# Tuning the basal-plane Drude plasma energy of CuSn (NiAs type) by biaxial strain in the (0001) plane

Exercise: at which biaxial strain in the (0001) plane does the basal-plane Drude plasma energy of CuSn (NiAs type) reach 8.480 eV, within 0.009 eV? Calculations with PBEsol in the unnamed plane-wave code answer this. Only the settings -2.4, -1.2, 0, +1.2 and +2.4 % can be used for runs.

Run 1, at 0 %, gives 8.546 eV. Too high. A single run does not tell the direction, so we try −2.4 % as well and get 8.648 eV.

Drawing a straight line through the last two points puts the target near +1.6 %. We run the nearest setting, +1.2 %, and get 8.505 eV. The last step went the right way but not far enough, so the next run is at +2.4 %, further on. It gives 8.461 eV. Result: no setting found. The neighbours +1.2 % and +2.4 % bracket 8.480 eV, both outside the tolerance, and +2.4 % comes closer, at 8.461 eV. Interpolating linearly, 8.480 eV would be reached at about +1.9 %.